A search among crystals of four elements for a given volume per atom

Which of 15 crystals of four elements has a volume per atom of 10.3 Å³, within 0.8 Å³? The volume per atom is calculated with LDA in CP2K, one candidate at a time. The mean atomic mass of each candidate is already known and is listed below.

| candidate | structure | mean atomic mass (u) |
|---|---|---|
| Bi2Sb4Te5Se | P3m1 | 135.16 |
| Y2ScAlN4 | Pmm2 | 38.22 |
| AlSb2PTe5 | P3m1 | 104.39 |
| ZnHgSeS | Pmm2 | 94.25 |
| YScAl2N4 | R-3m | 30.48 |
| LaYMgO4 | I4mm | 45.16 |
| AlIn3Sb3As | R3m | 101.46 |
| LaAgNCl | R3m | 74.06 |
| MgZn3Se2S2 | C2 | 55.31 |
| Al2SnPbO6 | R3 | 47.59 |
| InSbTe2S | R3m | 104.77 |
| Al2BBiO6 | C2 | 36.97 |
| Al2Ag2SeS3 | C2 | 55.61 |
| SnGeSiC | R3m | 57.86 |
| Al3Ga2InN6 | P1 | 34.94 |

In earlier results for crystals of four elements, the volume per atom is mostly larger when the mean atomic mass is higher. This relation is used to select the next candidate. First, Al3Ga2InN6 is calculated. Its volume per atom is 11.3 Å³. This is above the target, so the next candidate has a lower mean atomic mass: YScAl2N4, with a mean atomic mass of 30.48 u. It gives 10.2 Å³. This lies inside the tolerance, which identifies this crystal as the one sought.